This workflow searches for the biaxial strain in the (001) plane that brings the band gap of GaCuSeS (Cc) to 0.387 eV (tolerance 0.005 eV). Each run is a PBE calculation in VASP 6.6.1. No intermediate settings are available, as runs are limited to -0.75, 0, +0.75 and +1.5 %.

Starting at 0 % gives a value of 0.353 eV. Too low. A single run cannot indicate the direction of change, so we try -0.75 % next, which gives 0.386 eV. With this value inside the tolerance, the workflow finishes.